### Pressure and the band gap of Ge4Se3S (Pm): locating a target value

Find the pressure for which the band gap of Ge4Se3S (Pm) equals 0.443 eV, within 0.020 eV. The calculations use rev-vdW-DF2 and run in Quantum ESPRESSO. Calculations are available only at 0, 1, 2, 3 and 4 GPa.

At 0 GPa, the first calculation gives 0.775 eV. Since the first run sits at the end of the range and gives a value that is too high, only one direction is open. We try 2 GPa. This gives 0.536 eV.

Fit a straight line to the last two points. The target falls at about 2.8 GPa. So the next run is at 3 GPa. It gives 0.438 eV. This is within the tolerance, so the search ends.